### Finding the share of Si replaced by Ge at which SiO2 (P6_3/mmc) reaches a target density

We want a density of 2.80 g/cm³ for SiO2 (P6_3/mmc), within 0.04 g/cm³. The setting to change is the share of Si replaced by Ge. All runs are PBEsol calculations in VASP 6.6.1. The choice is limited to 0, 25, 50, 75 and 100 %. A run at a setting in between is not possible.

The first run, at 50 %, gives 2.41 g/cm³.

The value is too low. We do not yet know the direction, so a second run is made at 75 %. The result is 2.61 g/cm³.

By a straight line through the last two runs, the target lies near 99 %. The nearest setting is 100 %. It yields 2.78 g/cm³.

This is close enough to 2.80 g/cm³. The search ends after three runs.